We searched among 9 crystals of space group P-3m1 for one with a linear thermal expansion coefficient at 300 K of 8.3 ×10⁻⁶/K, within 0.5 ×10⁻⁶/K, calculating the linear thermal expansion coefficient at 300 K with PBEsol in VASP for one candidate at a time.

The following table gives, for each candidate, the Debye temperature known from earlier calculations.

| candidate | elastic Debye temperature (K) |
|---|---|
| MgZn2O3 | 580 |
| LiMg2Ag3 | 261 |
| CaZn2P2 | 425 |
| MgPb2Se3 | 224 |
| La2SO2 | 373 |
| Pb3Te2S | 196 |
| YSc2N3 | 771 |
| TiTaN2 | 689 |
| SrMg2As2 | 352 |

Earlier results for crystals of space group P-3m1 show that those with a higher Debye temperature mostly have a smaller linear thermal expansion coefficient at 300 K, and this trend guided the choice among the candidates.

1. The first candidate, La2SO2, gives a linear thermal expansion coefficient at 300 K of 9.0 ×10⁻⁶/K.
2. As the value lies above the target, the search continued with MgZn2O3, which has a higher Debye temperature of 580 K and gives 12.5 ×10⁻⁶/K.
3. Contrary to the rule of thumb, the result for MgZn2O3 moved away from the target, indicating that the Debye temperature is not the sole factor, and the search continued with the remaining candidates. As the value lies above the target, the search continued with YSc2N3, which has a higher Debye temperature of 771 K and gives 8.3 ×10⁻⁶/K.

Its value matches the target of 8.3 ×10⁻⁶/K within the tolerance, so this is the crystal that was sought.